**C (P6_3/mmc): reaching a set lattice parameter a by adjusting share of C replaced by Si**

My target is a lattice parameter a of 2.5667 Å for C (P6_3/mmc), with a tolerance of 0.0700 Å. I vary the share of C replaced by Si and calculate each setting with MACE-MPA-0 in MACE 0.3.16. For this question I am limited to the settings 0, 37.5, 62.5, 87.5 and 100 %, and I cannot place runs between them.

My first calculation was at 62.5 %. The result is 3.1180 Å. The result lies above the target. To find out which way to go, I added a run at 87.5 %, with a result of 3.6845 Å. Drawing a straight line through the last two results, I estimate the target at roughly 38 %. I ran the closest available setting, 37.5 %, and got 2.9808 Å. The linear estimate from the last two runs is about 8 %. At 0 %, the nearest setting I can use, the result is 2.5270 Å. This is within the tolerance, so I stopped the search after four runs.